**The density of crystals of space group Pm-3m: a screening study**

The search covers 11 crystals of space group Pm-3m, with a target density of 3.70 g/cm³ and a tolerance of 0.20 g/cm³. The density of one candidate at a time is calculated with LDA in Quantum ESPRESSO 7.5.

Each candidate is listed below with its mean atomic mass, which is already known.

```
candidate	mean atomic mass (u)
K3ClO	33.75
Li3ClO	14.45
Sc3AlN	35.17
Sc3InB	52.10
Sc3AlC	34.77
Na3ClO	24.08
YPd3B	83.80
Sb	121.76
Ti3InC	54.09
SrSn3Te4	119.27
Pb4Se3S	137.22
```

Earlier results for crystals of space group Pm-3m show that a higher mean atomic mass mostly comes with a higher density. This trend guides the choice of candidates. Candidate 1 is Sc3AlC, and the result is 3.33 g/cm³. This is below the target, so the next candidate has a higher mean atomic mass: Sc3AlN, with a mean atomic mass of 35.17 u. It gives 3.60 g/cm³. This crystal therefore meets the criterion, and the search stops after two runs.